**Biaxial strain in the (10-10) plane and the mean nearest-neighbour distance of Zr6MnTe2 (P-62m)**

For Zr6MnTe2 (P-62m), the biaxial strain in the (10-10) plane is varied until the mean nearest-neighbour distance reaches 2.836 Å, within 0.003 Å. Each value comes from PET-OMat-S in UPET 0.3.1. Runs are restricted to -3, -1.5, 0, +1.5 and +3 %, and no other settings can be requested.

A first run at 0 % yields 2.828 Å.
Stretching a crystal usually moves its atoms apart. With the value so far too low, the search continues at +1.5 %, which yields 2.835 Å.
With this result inside the tolerance, the search is complete.